This search targets a minimum direct gap of 1.84 eV, within 0.01 eV, for MgTe (zinc blende), varying the shear strain between [001] and [110]. All runs use PBEsol+SOC in FLEUR. The crystal structures had been relaxed beforehand with r2SCAN. Runs can be performed at 0, +2.25, +4.5 and +6.75 %, and at no other setting.

Run 1 is made at 0 % and gives 2.02 eV. The first run used the extreme setting at one end of the available range, and its value was already too high. Only settings on one side of it could therefore bring the value down, and the next run used +4.5 %, which gave 1.92 eV.

Linear estimation from the last two runs places the target near +8.1 %. The closest available setting, +6.75 %, gives 1.84 eV. This is within the tolerance, and the search was stopped after three runs.